The question here is which of 12 tin-doped crystals has a maximum gap near the Fermi level of 0.85 eV, within 0.06 eV. The maximum gap near the Fermi level was calculated with PBEsol in Quantum ESPRESSO, for one candidate at a time.

Earlier calculations give the distance to the site's neighbours of every candidate. These values are collected in the table below.

```
candidate	crystal structure	defect	mean distance to neighbours (Å)
YSc2InN4	I-4m2	Sn-doped, −0.75% biaxial strain in the (001) plane, cell of 40 atoms	2.28
AlGaIn2N4	I-4	Sn-doped, cell of 32 atoms	2.12
AlAgSiO4	I-4	Sn-doped, cell of 35 atoms	2.05
BaAl2Si2O8	P-3	Sn-doped, cell of 39 atoms	1.93
GaN	wurtzite	Sn-doped, cell of 36 atoms	2.09
ScInO3	P6_3/mmc	Sn-doped, cell of 30 atoms	2.18
SrTiO3	I4/mcm	Sn-doped, cell of 40 atoms	2.03
Ga2InN3	P3m1	Sn-doped, cell of 36 atoms	2.05
Sc4InN5	I4/m	Sn-doped, cell of 40 atoms	2.24
BaTiO3	R3m	Sn-doped, −3% biaxial strain in the (0001) plane, cell of 35 atoms	2.04
Sc2GaInN4	P3m1	Sn-doped, cell of 32 atoms	2.15
Ga2O3	R-3c	Sn-doped, cell of 40 atoms	2.10
```

The choice is guided by earlier results for tin-doped crystals: those with a larger distance to the site's neighbours mostly have a smaller maximum gap near the Fermi level. The search begins with Sn-doped Sc2GaInN4. Its maximum gap near the Fermi level is 1.17 eV. Since the result is too high, we moved to a larger distance to the site's neighbours and calculated Sn-doped ScInO3 (2.18 Å), obtaining 2.08 eV. With Sn-doped ScInO3, the result went the wrong way, which means the distance to the site's neighbours is not all that counts. We nevertheless continue the search. Since the result is too high, we moved to a larger distance to the site's neighbours and calculated Sn-doped YSc2InN4 (2.28 Å), obtaining 0.72 eV. The linear estimate based on the last two results is a distance to the site's neighbours of about 2.27 Å. We therefore calculated Sn-doped Sc4InN5, whose distance to the site's neighbours of 2.24 Å is the closest among those left, and obtained 0.85 eV. This crystal therefore meets the requirement, and no further candidates need to be calculated.